To find a crystal with a density of states near the Fermi level of 0.07 states/eV per atom, within 0.01 states/eV per atom, candidates from a set of 8 crystals of space group P6_3/mmc are calculated one by one. The calculations use revPBE in Quantum ESPRESSO. The calculations use structures that had first been relaxed with PBEsol.

Each candidate's mean atomic mass was available from the start and is listed below.

```
candidate  mean atomic mass (u)
Li2AgP                     38.2
GaCN2                      27.4
WN                         98.9
GaGeN2                     42.6
Pd                        106.4
MoN                        55.0
Ag                        107.9
In                        114.8
```

Among crystals of space group P6_3/mmc, earlier results suggest that a higher mean atomic mass mostly goes with a higher density of states near the Fermi level. The search uses this to choose the next candidate.

The search begins with In, which gives 0.42 states/eV per atom.

To bring the result down, the search picks a crystal with a lower mean atomic mass: WN (98.9 u). It gives 0.30 states/eV per atom.

That is above the target. The next candidate therefore has a lower mean atomic mass: MoN, at 55.0 u, which gives 0.38 states/eV per atom.

Against the rule of thumb, the result moved away from the target with MoN. The mean atomic mass does not account for everything, so the search goes on. To bring the result down, the search picks a crystal with a lower mean atomic mass: Li2AgP (38.2 u). It gives 0.07 states/eV per atom.

This crystal fits the search, and no further candidates are needed.